Here we search for the biaxial strain in the (001) plane that gives K2ReBr6 (Fm-3m) a mean nearest-neighbour distance of 2.7698 Å, within 0.0006 Å. Each run is a calculation with r2SCAN in VASP. For this question, the runs are limited to -1.2, 0, +1.2 and +2.4 %. Other settings cannot be computed here.

For a start, we try 0 %, which gives 2.7813 Å.

The current result is too high. We can use what we know, namely that stretching a crystal usually moves its atoms apart, to pick −1.2 % as the next setting. It gives 2.7700 Å.

That is close enough to the target of 2.7698 Å, so the search stops here after two runs.